Search over strain along [001] under uniaxial stress for a given density of ZrMo2O8 (C2/m)

Which strain along [001] under uniaxial stress brings the density of ZrMo2O8 (C2/m) to 4.157 g/cm³, within 0.007 g/cm³? Calculations with rev-vdW-DF2, done in VASP, settle this. Runs are possible only at -1.6, -0.8, 0, +0.8 and +1.6 %.

At 0 %, the first run gives 4.122 g/cm³. The value is too low. We know that stretching a crystal usually lowers its density. So we move to -0.8 %. The result is 4.158 g/cm³. This matches 4.157 g/cm³ within the tolerance. The search stops after two runs. Interpolating between runs, the setting for exactly 4.157 g/cm³ is about -0.778 %.